**Finding the uniaxial strain along z that gives InAs (zinc blende) a target volume per atom**

We want to find the uniaxial strain along z at which InAs (zinc blende) has a volume per atom of 28.77 Å³, to within 0.06 Å³, using PBEsol in the unnamed code. The calculations can only be carried out at -2, -1.5, -1, -0.5, 0, +0.5, +1, +1.5, +2, +2.5 and +3 %, so the answer has to come from among these settings.

The first run, at +0.5 %, gives 28.34 Å³.

Our current value is too low. Physics points the way here: stretching a crystal usually gives it more volume. Following that, we moved to +2 % and obtained 28.76 Å³.

This meets the tolerance, and the search is finished.